**Strain normal to the plane of Pt (fcc) as a function of biaxial strain in the (001) plane**

The biaxial strain in the (001) plane at which Pt (fcc) attains a strain normal to the plane of -3.63 %, within 0.50 %, is sought through calculations with PBE in SIESTA. The runs are restricted to -3, -1.5, +1.5 and +3 %.

The first run, at +3 %, gives -4.84 %. With the current value too low, the search moves to +1.5 %, because a crystal that is stretched in a plane usually gets thinner across it. This setting gives -2.39 %. The target of -3.63 % falls between the results of the neighbouring settings +1.5 % and +3 %, and the search ends without a setting that meets it. Linear interpolation suggests about +2.3 %. Of the two, +3 % is closer, with -4.84 %.